Finding a prescribed density of states near the Fermi level within crystals of space group P3m1 that contain iridium

Which of 13 crystals of space group P3m1 that contain iridium has a density of states near the Fermi level of 0.631 states/eV per atom, to within 0.030 states/eV per atom? To answer this, the density of states near the Fermi level is calculated for one candidate at a time, with PBE in FLEUR. All structures had first been relaxed with PBEsol, and the calculations were then done on them.

As a guide, the table below shows the mean atomic mass of each candidate, known beforehand.

| candidate | mean atomic mass (u) |
|---|---|
| Al3CoNiIr | 65 |
| CuAgIrRu | 116 |
| FeNi2Ir3 | 125 |
| AlCuIrRu | 96 |
| Ni2CuIr3 | 126 |
| NiAgIr2 | 138 |
| NiCuIr | 105 |
| Al3NiRhIr | 72 |
| CuPtIrRu | 138 |
| NiIr2Ru | 136 |
| Ni2Ir3Ru | 133 |
| Al4Ni3Cu2Ir | 60 |
| AlCuIr | 94 |

Within crystals of space group P3m1 that contain iridium, earlier calculations suggest that a higher mean atomic mass usually comes with a higher density of states near the Fermi level. That tendency guides which candidate is tried next.

For the first candidate, Al3NiRhIr, the density of states near the Fermi level comes out at 0.535 states/eV per atom.

As the result lies below the target, the next choice is AlCuIr, with a higher mean atomic mass of 94 u. It gives 0.437 states/eV per atom.

This goes against the rule of thumb: AlCuIr lies further from the target than before. Mean atomic mass is therefore not all that matters, and we carry on. Since the value falls short of the target, the next candidate should have a higher mean atomic mass. This is NiCuIr, at 105 u, which yields 1.152 states/eV per atom.

The last two results, taken on a straight line, point to a mean atomic mass of about 97 u. We therefore take AlCuIrRu, whose mean atomic mass of 96 u is nearest, and obtain 0.650 states/eV per atom.

This crystal is therefore the one we were looking for, and no further candidates need checking.